At what pressure does the lattice parameter c of Sc3Co2Si3 (Cmcm) come to 12.6194 Å within 0.0100 Å? I determined this with PBEsol calculations in GPAW. The available runs cover 0, 2.5, 5 and 10 GPa and nothing in between.

The first run, at 5 GPa, gives 12.5494 Å.

With the value too low, I used what is known from physics: pressure usually shortens the lattice parameters. That pointed me to 0 GPa, and the run gave 12.6916 Å.

Drawing a straight line through the last two results puts the target at about 2.5 GPa. At 2.5 GPa, the nearest setting I can use, the result is 12.6177 Å.

This result meets the target within the tolerance, and three runs were enough.